## Selecting from films with (110) faces by surface energy

This section searches 11 films with (110) faces for one with a surface energy of 1.76 J/m², within 0.08 J/m², calculating one candidate at a time with rev-vdW-DF2 in CP2K. For each candidate, earlier calculations provide the mean nearest-neighbour distance:

```
candidate,crystal structure,film,mean nearest-neighbour distance (Å)
HfTiN2(110),P4/mmm,6.6 Å,2.132
Hf2CN(110),P4/mmm,6.8 Å,2.231
CaHg(110),CsCl type,15.8 Å,3.242
InP(110),rock salt,5.9 Å,2.726
HfPdBi(110),I4mm,14.3 Å,2.836
MgO(110),rock salt,4.5 Å,2.092
TiNbGa2(110),Pmmm,9.1 Å,2.739
Ti2AlCu(110),Pmmm,6.9 Å,2.648
W(110),bcc,8.9 Å,2.684
WSiGe(110),I4mm,4.6 Å,2.526
ZnTe(110),zinc blende,4.3 Å,2.609
```

In earlier results for films with (110) faces, those with a larger mean nearest-neighbour distance were mostly the ones with a lower surface energy. This is used to pick the next candidate.

The search begins with WSiGe(110), which gives 2.06 J/m². For Ti2AlCu(110), chosen for its larger mean nearest-neighbour distance of 2.648 Å after a result that was too high, the calculation gives 1.94 J/m². From a linear estimate through the last two results, the target lies near a mean nearest-neighbour distance of 2.831 Å. The closest remaining candidate is HfPdBi(110), at 2.836 Å, which gives 1.20 J/m². According to a straight line through the last two results, the target corresponds to a mean nearest-neighbour distance near 2.694 Å. W(110), whose mean nearest-neighbour distance of 2.684 Å is closest among those left, yields 3.65 J/m². A straight line through the last two results puts the target at a mean nearest-neighbour distance of about 2.801 Å. Of the candidates left, TiNbGa2(110) comes nearest (2.739 Å), and it gives 1.73 J/m². The target of 1.76 J/m² is met within the tolerance by this crystal, and no further candidates are needed.